Which of the crystals of space group P3m1 that contain carbon has the wanted formation energy

Goal: among 12 crystals of space group P3m1 that contain carbon, one with a formation energy of 1.08 eV/atom, within 0.06 eV/atom. The formation energy is calculated per candidate with PBEsol in SIESTA. The table below lists the volume per atom of each candidate from earlier calculations.

```
candidate,volume per atom (Å³)
NbVCN,9.739
SiSnPbC,21.992
SnGeSiC,18.731
VW2Mo3C6,10.075
AlWCN,11.824
TaW2Mo3C6,10.411
Si2GeC,15.251
TaSnPbC,21.154
GePb2C,25.324
NbW2Mo3C6,10.419
Ti3Ta3Al2C4,12.704
TiNb2WC4,12.399
```

Among crystals of space group P3m1 that contain carbon, a larger volume per atom has mostly gone with a higher formation energy in earlier results. The search uses this to choose candidates.

For NbW2Mo3C6, the first candidate, the calculation gives −0.25 eV/atom. The result falls short of the target. We pick a crystal with a larger volume per atom, SiSnPbC at 21.992 Å³, and obtain 0.67 eV/atom. Since the value is below the target, the next choice is GePb2C, whose volume per atom is larger at 25.324 Å³. The result is 1.07 eV/atom. The search ends with this crystal, which meets the target after three runs.